At which biaxial strain in the (010) plane does the density of Zr3Hf3Ti2O16 (C2) come to 7.204 g/cm³, within 0.009 g/cm³? The search answers this with PBE calculations in GPAW 26.7.0. Calculations are available only at -1, -0.5, 0, +0.5 and +1 %.

The search starts at 0 %. The result is 7.158 g/cm³. A result that is too low calls for a change of setting. The change is chosen because stretching a crystal usually lowers its density. -1 % is taken next. It yields 7.252 g/cm³. The last two runs define a straight line. It meets the target at about -0.49 %. The next run is at -0.5 %, the nearest available setting, and gives 7.204 g/cm³. The result matches the target of 7.204 g/cm³ within the tolerance. No further run is needed.